**Choice of strain along [001] under uniaxial stress for a target uniaxial stress in TiAl (P4/mmm)**

This entry determines, by LDA calculations in GPAW, the strain along [001] under uniaxial stress at which TiAl (P4/mmm) attains a uniaxial stress of 0.6 GPa within 0.1 GPa. The available settings are limited to -1, -0.5, +0.5 and +1 %. No other settings can be run.

Beginning with −1 %, I get −1.1 GPa.

Because more stretching needs more tensile stress, a value that is too low tells me which side to search. I choose +0.5 % and obtain 0.6 GPa. This result lies close enough to 0.6 GPa, and the search ends after two runs.